Finding among crystals that contain zirconium a crystal with a target formation energy

The target was a formation energy of -0.443 eV/atom, with a tolerance of 0.100 eV/atom, and the candidates were 13 crystals that contain zirconium. Each run used PBE in SIESTA 5.4.2 and covered a single candidate.

The mean nearest-neighbour distance of each candidate was already known from earlier calculations and is listed below.

| candidate | structure | mean nearest-neighbour distance (Å) |
|---|---|---|
| ZrHfC2 | R-3m | 2.3368 |
| ZrHfNb2W2 | Imm2 | 2.8823 |
| ZrHf2MoO8 | P2 | 2.0539 |
| ZrVTeS7 | P1 | 2.3481 |
| ZrTi2VSi4 | Pmm2 | 2.5836 |
| SrZr2SnO6 | P4/mmm | 2.2568 |
| Zr2Ti2VN5 | R-3m | 2.1751 |
| Ba2ZrTiO6 | P4/mmm | 2.1969 |
| Ba2SrZr3O9 | P4/mmm | 2.2738 |
| ZrNbMo2 | P2/m | 2.7768 |
| ZrNb2Ga9 | C2/m | 2.7186 |
| KYZr2O6 | P4/mmm | 2.2193 |
| ZrHfCo4Si2Ge2 | Amm2 | 2.3885 |

The choice was guided by earlier results for crystals that contain zirconium: among them, a larger mean nearest-neighbour distance mostly came with a higher formation energy. We began with Zr2Ti2VN5 and obtained -1.753 eV/atom. Since the value was below the target, the search moved to a larger mean nearest-neighbour distance with ZrHfCo4Si2Ge2, at 2.3885 Å, which gave -0.571 eV/atom. The last value fell short of the target, so ZrTi2VSi4, with its larger mean nearest-neighbour distance of 2.5836 Å, was calculated next, giving -0.461 eV/atom. This crystal met the target within the tolerance, and the search ended after three runs.